# Biaxial strain in the (11-20) plane required for a given maximum zone-centre phonon frequency without LO shift of B2PN (P3m1)

At what biaxial strain in the (11-20) plane does the maximum zone-centre phonon frequency without LO shift of B2PN (P3m1) equal 929.4 cm⁻¹ to within 4.0 cm⁻¹? This is determined by PBE calculations in VASP. Runs can be performed at -1, 0, +1 and +2 %, and at no other setting.

The first run, at 0 %, gives 953.9 cm⁻¹.
Too high. With one point the direction is undetermined, so the next run is at +1 %: 927.6 cm⁻¹.
The tolerance is met, and no further runs are needed. The search took two runs.